### Which pressure gives TiAl (P4/mmm) the required volume per atom

We search for the pressure that brings the volume per atom of TiAl (P4/mmm) to 15.27 Å³ within 0.07 Å³, using PBEsol in VASP. We can run calculations only at 0, 3, 6 and 9 GPa.

Starting at 0 GPa, the result is 15.76 Å³.

The current result is too high, and pressure lowers the volume per atom. The search therefore tries 3 GPa next and obtains 15.40 Å³.

We need to go further in the same direction and run 9 GPa, which returns 14.76 Å³.

Since the results at 3 GPa and 9 GPa bracket the target, we try 6 GPa, which lies in between, and get 15.06 Å³.

This search ends without a qualifying setting. The neighbouring settings 3 GPa and 6 GPa bracket the target of 15.27 Å³, and neither falls within the tolerance. The closest result belongs to 3 GPa, at 15.40 Å³. Linear interpolation between the two results gives about 4.1 GPa for the target.